The question here is at which share of Te replaced by Se the lattice parameter a of NaSbTe2 (R-3m) reaches 7.3775 Å, within 0.0200 Å. It is answered with PBEsol calculations in VASP. For this question the available runs cover 0, 25, 50, 75 and 100 % only.

Starting at 25 %, the calculation gives 7.4257 Å. The result is above what is sought. To learn which way the setting should change, a second calculation is done at 75 %, which gives 7.1931 Å.

The results at 25 % and 75 % enclose the target. The run at 50 %, which lies between them, comes out at 7.3043 Å. Between the neighbouring settings 25 % and 50 % the result passes the target of 7.3775 Å, but neither of them lands within the tolerance. The best available is 25 %, which gives 7.4257 Å, and a straight line drawn between the two results meets the target at about 35 %.